We search 13 crystals that contain gallium for a minimum direct gap of 0.897 eV, within 0.200 eV, calculating one candidate at a time with GLLB-SC in GPAW 26.7.0. The structures come from an earlier relaxation with PBE. The mean atomic mass is known for all candidates. The table collects it.

```
candidate   structure  mean atomic mass (u)
Ga2B3P2N3          Cm                  27.6
AlGa2InP4          Pm                  50.6
AlGaO3            R-3                  28.9
GaAlSb2         P-4m2                  85.1
GaAlP2         Pmn2_1                  39.7
Al2Ga2AsP3         Cm                  45.2
Ga3As2P        P6_3mc                  65.0
NaGaSi2O6        C2/c                  24.5
Al3Ga2InN6         Cm                  34.9
Ga2Te3             Cc                 104.4
GaAlP2          P-4m2                  39.7
Al3GaSb4        P-43m                  79.7
ZnGaS2Cl         P2/m                  46.9
```

Earlier results on crystals that contain gallium point to a trend: where the mean atomic mass is higher, the minimum direct gap is mostly smaller. This trend guides the choice.

1. We start with Al2Ga2AsP3, whose minimum direct gap comes out at 2.126 eV.
2. The value is too high. Next comes Ga3As2P, whose mean atomic mass of 65.0 u is higher, and it gives 1.117 eV.
3. That is too high, so we turn to a crystal with a higher mean atomic mass: GaAlSb2, with 85.1 u. It gives 0.791 eV.

This crystal meets the requirement, and we end the search.